Choosing among films that contain indium to match a set electron affinity

The question here is which of 11 films that contain indium has an electron affinity of 3.64 eV, to within 0.05 eV. We calculate the electron affinity for one candidate at a time with HSE06@PBE in GPAW. The crystal structures were relaxed beforehand with PBEsol.

Earlier calculations provide the band gap for every candidate, shown here.

\begin{tabular}{lrrr}
\hline
candidate & crystal structure & film & band gap (eV) \\
\hline
TaInO4(010) & P2/c & 11.6 Å & 4.80 \\
In2CdSe4(101) & I-42m & 5.2 Å & 2.16 \\
NaInS2(11-20) & R-3m & 5.7 Å & 2.43 \\
AlIn2SbP2(100) & Imm2 & 6.3 Å & 0.73 \\
GaInS2(100) & Pmn2\_1 & 9.4 Å & 2.00 \\
InP(10-10) & wurtzite & 14.4 Å & 1.60 \\
Ga2InP3(100) & Imm2 & 7.9 Å & 1.97 \\
LiInSe2(110) & I-42d & 6.3 Å & 2.74 \\
LiInAsCl(11-20) & R3m & 4.2 Å & 2.92 \\
AlIn3N4(11-20) & P3m1 & 5.1 Å & 1.41 \\
In2PBr(100) & Pmn2\_1 & 6.2 Å & 0.65 \\
\hline
\end{tabular}

The choice is guided by earlier results for films that contain indium, in which candidates with a larger band gap mostly have a smaller electron affinity.

The first candidate is AlIn3N4(11-20), and its electron affinity comes out as 4.53 eV.

Too high, then, so we look for a larger band gap and pick LiInAsCl(11-20) (2.92 eV). The result is 2.95 eV.

From a straight line through the last two results, the band gap we want is about 2.26 eV. The nearest remaining candidate is In2CdSe4(101) (2.16 eV), giving 4.59 eV.

The linear estimate from the last two results is a band gap of about 2.60 eV. The closest remaining candidate is LiInSe2(110), at 2.74 eV, which gives 3.63 eV.

That makes this the crystal we were after, and the search is complete.